**Search for the biaxial strain in the (0001) plane at which CuCl (wurtzite) reaches a target in-plane stress**

It is to be determined at which biaxial strain in the (0001) plane the in-plane stress of CuCl (wurtzite) reaches -0.63 GPa, within 0.06 GPa. This is answered by calculations with PBE in GPAW. Calculations can be performed only at -1, -0.5, +0.5 and +1 %.

The search is started at +0.5 %, where 0.31 GPa is found. Because more stretching needs more tensile stress and the current value is too high, -1 % is chosen for the next run. It yields -0.60 GPa. This result is accepted as within the tolerance, and the search is concluded.